# Which of the crystals of four elements has the wanted minimum direct gap

To find which of 16 crystals of four elements comes within 0.10 eV of a minimum direct gap of 3.14 eV, I ran MS2 in VASP for one candidate at a time. The crystal structures had been relaxed with PBEsol before these calculations. The mean atomic mass of each candidate is already known and is listed below.

```
candidate    structure  mean atomic mass (u)
HfTiSi2O8        I-4m2                    34
MgCd3Sn2O8          Pm                    52
Ba2ZrTiO6         P4mm                    51
Ba2LaAg5Te6       C2/m                   123
Sr3ScNbO7         I4mm                    43
ScGaSi2O7           C2                    26
Li2NbBiO6          R-3                    41
Zn5TeSe2S2         R3m                    68
Ba2NbBiO6         Pmm2                    67
Sc2AlIn2N5          Cm                    42
AlGa2InO6        P-3m1                    38
Sc2AlBiO6           R3                    42
Rb2YTe2F          Cmmm                    89
Ba2ZrTiO6       P4/mmm                    51
Ba2LaAg5S6        C2/m                    82
Cs2SnI5Br         I4mm                   122
```

Among crystals of four elements, a higher mean atomic mass has mostly gone with a smaller minimum direct gap in earlier results. That guided the choice here.

First candidate: Sr3ScNbO7, giving 0.78 eV. That is too low, so the next candidate has a lower mean atomic mass: ScGaSi2O7, at 26 u. It gives 4.57 eV. A linear estimate through the last two results puts the mean atomic mass at about 32 u. The nearest remaining crystal, HfTiSi2O8 at 34 u, gives 3.16 eV. This is the crystal I was looking for, so the search ends here.